To find where the band gap of InB2N3 (single layer) comes to 3.271 eV, within 0.007 eV, we vary the strain along the line at right angles to a shortest lattice vector under uniaxial stress and calculate each setting with LDA in Quantum ESPRESSO 7.5. We can compute the crystal only at 0, +0.75, +1.5 and +3 %.

The search opens at 0 % with a result of 3.339 eV. No setting lies past the first one, and that first run gives a value that is too high. The search therefore turns to the remaining side and tries +1.5 %, which produces 3.269 eV. That meets the target of 3.271 eV within the tolerance, so no further runs are needed.